At which share of Os replaced by Co does the lattice parameter c of Os (hcp) come to 4.138 Å, within 0.020 Å? Calculations with PET-OMat-S in UPET answer this. For this exercise, the available settings are limited to 0, 16.7, 66.7, 83.3 and 100 %.

Starting at 83.3 %, the result is 4.054 Å. At this point the result is too low, but one run cannot show the direction. A second run at 66.7 % yields 4.136 Å. The target of 4.138 Å is now met within the tolerance, and the search is complete.